# Finding the pressure for a target mean nearest-neighbour distance in CaO (rock salt)

The workflow varies the pressure for CaO (rock salt). It stops when the calculated mean nearest-neighbour distance is within 0.003 Å of 2.338 Å. All runs use CAM-B3LYP in VASP. Runs are possible only at the following settings: 0, 4, 8 and 12 GPa.

Run one uses 0 GPa. It yields 2.406 Å. The value so far is too high. Since pressure usually brings the atoms closer together, the next setting is taken from the side this points to. That setting is 4 GPa. It gives 2.381 Å. A straight line through the last two runs reaches the target at about 10.9 GPa. The nearest available setting is 12 GPa. The run at 12 GPa gives 2.339 Å. The result matches the target of 2.338 Å within the tolerance. No further runs are needed.